Hf2TeSe2S (P3m1): finding the biaxial strain in the (0001) plane for a given strain normal to the plane

The strain normal to the plane of Hf2TeSe2S (P3m1) is to be brought to 0.49 %, within 0.10 %, by choosing the biaxial strain in the (0001) plane. Each run is a PBE+D3(BJ) calculation in GPAW. Only -2.4, -1.2, +1.2 and +2.4 % may be used as settings for the runs.

A first calculation at -2.4 % yields 0.94 %. At present the value is too high. It is known that a crystal that is stretched in a plane usually gets thinner across it, so the search moves to +1.2 %. This gives -0.60 %. A linear estimate from the last two runs puts the target near -1.3 %. We take the closest setting, -1.2 %, and obtain 0.49 %. This is within the tolerance of the target, so the search ends here.